Calculations with SevenNet-l3i5 in SevenNet determine at which strain along [1-100] under uniaxial stress the volume per atom of SiC (R3m) reaches 10.75 Å³ within 0.01 Å³. Runs exist for 0, +1.5, +3 and +4.5 % and for no other setting.

The first run, at 0 %, gives 10.50 Å³. As stretching a crystal usually gives it more volume and the result so far is too low, the search moves to +1.5 %, giving 10.58 Å³. A linear estimate from the last two runs puts the target at about +4.7 %. The nearest setting available is +4.5 %, which gives 10.75 Å³. This meets the target within tolerance, which ends the search.